### Search over strain along the line at right angles to a shortest lattice vector under uniaxial stress for a chosen band gap of In2SeS (single layer)

Using PBE0@PBE in GPAW, I searched for the strain along the line at right angles to a shortest lattice vector under uniaxial stress at which In2SeS (single layer) has a band gap of 3.126 eV, to within 0.020 eV. The crystal structures were relaxed beforehand with PBEsol, not with the method used here. The available runs cover 0, +1, +2 and +4 % and nothing in between.

I start at +4 % and get 2.935 eV. My first run used a setting at one end of the available range, and the value came out too low. That left only the settings on one side. I ran +2 % next, and it gave 3.112 eV. With 3.112 eV at +2 %, the target is met after two runs.